**Screening crystals of space group Imm2 by volume per atom**

The task is to find which of 14 crystals of space group Imm2 has a volume per atom of 18.601 Å³, to within 0.600 Å³. Calculations with r2SCAN+rVV10 in VASP 6.6.1 give the volume per atom of one candidate at a time. Each candidate's mean atomic mass is known in advance, as the following table shows.

\begin{tabular}{lr}
\hline
candidate & mean atomic mass (u) \\
\hline
As3N5 & 37 \\
TaW3Se8 & 114 \\
YScInN3 & 48 \\
B4PN3 & 15 \\
TaMo3S8 & 60 \\
LuAlGaN3 & 52 \\
TaMo3Te8 & 124 \\
Si11Ge3 & 38 \\
SnC3 & 39 \\
SiSn8C & 99 \\
LaYAl2O6 & 38 \\
Al2GaP3 & 36 \\
SiGe8C & 62 \\
Ge3Sn & 84 \\
\hline
\end{tabular}

Earlier results for crystals of space group Imm2 show that those with a higher mean atomic mass mostly have a larger volume per atom, and this guides the choice of the next candidate. The first candidate is SiGe8C, and its volume per atom is 20.095 Å³. Too high, so we pick a crystal with a lower mean atomic mass. The choice is LuAlGaN3, at 52 u, which gives 10.374 Å³. The linear estimate from the two latest results points to a mean atomic mass near 60 u. The closest remaining candidate is TaMo3S8, at 60 u, which yields 18.366 Å³. The search therefore ends with this crystal, after three runs.